# Selection from crystals of space group P1 by band gap

The band gap is calculated with LDA in SIESTA for one candidate at a time, until one of 10 crystals of space group P1 gives 3.29 eV within 0.20 eV. All structures had been relaxed with PBE before the values were calculated. The following table gives the mean atomic mass of each candidate, known in advance.

```
candidate     mean atomic mass (u)
Na2Li2B2O5                      15
SiGe3N4O2                       33
Ga4Sb2AsP                       79
YAl6InO12                       28
Si3GeN4O2                       24
Be2SiGeAs2P2                    41
In4Sb2AsP                      101
TaAlO4                          45
Al4Sb2AsP                       57
Ga3In5O12                       49
```

Among crystals of space group P1, a higher mean atomic mass has mostly been found together with a smaller band gap in earlier calculations, and the search is guided accordingly. Ga4Sb2AsP is calculated first, giving 0.00 eV. The result is too low. YAl6InO12, whose mean atomic mass is lower at 28 u, follows and gives 3.27 eV. This matches 3.29 eV within the tolerance, so the search is concluded with this crystal.